### Finding a crystal with a chosen effective electron mass among crystals that contain aluminium

Among 13 crystals that contain aluminium, one with an effective electron mass of 0.407 mₑ (tolerance 0.010 mₑ) is sought. Each candidate is calculated separately, PBE+D3(BJ) in CP2K. Geometry relaxation was done separately, with PBE. From earlier calculations, the band gap of each candidate is known:

| candidate | structure | band gap (eV) |
|---|---|---|
| Al3GaInAs3P2 | Cm | 1.3 |
| AlGa3In3P7 | R3m | 0.7 |
| Al6GaAs7 | R3m | 1.2 |
| LiAlSiGeO6 | C2 | 4.0 |
| Al8GaInSb10 | Cm | 0.8 |
| Lu4Al3GaO12 | R3 | 3.6 |
| Zn2Al3InO8 | Cm | 2.1 |
| Al4Ga3As7 | R3m | 0.8 |
| Al5BP6 | Cm | 1.1 |
| Al2GaInSb4 | P-4m2 | 0.3 |
| GaAl3N4 | Pm | 3.4 |
| Ga3AlN4 | Pm | 2.2 |
| AlGaInP3 | Cc | 1.5 |

The choice of candidates follows a trend seen earlier for crystals that contain aluminium. Those with a larger band gap mostly have a larger effective electron mass. The search starts at Ga3AlN4, which gives an effective electron mass of 0.202 mₑ. To bring the value up, LiAlSiGeO6 is chosen for its larger band gap (4.0 eV). Result: 0.474 mₑ. From the last two results on a straight line, the target lies at about 3.6 eV in band gap. The run on Lu4Al3GaO12 (3.6 eV) gives 0.408 mₑ. That is within the tolerance around the target of 0.407 mₑ, so this crystal is the answer. The search took three runs.